The question is which biaxial strain in the (001) plane brings the mean nearest-neighbour distance of Zn6WO8 (Fm-3m) to 2.043 Å, within 0.002 Å. It is answered with LDA in the unnamed plane-wave code. The data set covers -3, -2, -1 and 0 % and no other settings.

The first run, at 0 %, gives 2.065 Å. So far the result is too high. We know that stretching a crystal usually moves its atoms apart. This points to -1 %, which gives 2.054 Å.

By a straight line through the last two points, the target lies at about -2.0 %. Nearest setting: -2 %. Result: 2.042 Å. That is within the tolerance. In total the search took three runs.